Which of 12 crystals that contain molybdenum has a density of states near the Fermi level of 0.147 states/eV per atom, within 0.030 states/eV per atom? I calculate the density of states near the Fermi level with WC in SIESTA, one candidate at a time. All structures come from an earlier relaxation with PBEsol. The mean atomic mass of each candidate is already known and is listed below.

| candidate | mean atomic mass (u) |
|---|---|
| Mn2PtMo (F-43m) | 100.2 |
| W2Mo3N5 (P-6m2) | 72.6 |
| MnMoB8 (P2/m) | 23.7 |
| Ti2TaMo3 (Cmmm) | 94.1 |
| VMoC (P3m1) | 53.0 |
| VMo3N4 (P-6m2) | 49.4 |
| WMo (R-3m) | 139.9 |
| Co3Mo (P6_3/mmc) | 68.2 |
| Zr2MoC (P6_3/mmc) | 72.6 |
| Ti2MoCN2 (P3m1) | 38.6 |
| TiMo (CsCl type) | 71.9 |
| MoN (WC type) | 55.0 |

Earlier results for crystals that contain molybdenum show that those with a higher mean atomic mass mostly have a higher density of states near the Fermi level. I use this to guide my choice. The first candidate is Ti2TaMo3. Its density of states near the Fermi level comes out as 1.079 states/eV per atom. Too high, so the next candidate should have a lower mean atomic mass. I pick MnMoB8, with 23.7 u, which gives 0.146 states/eV per atom. That matches the target of 0.147 states/eV per atom, and I stop after two runs.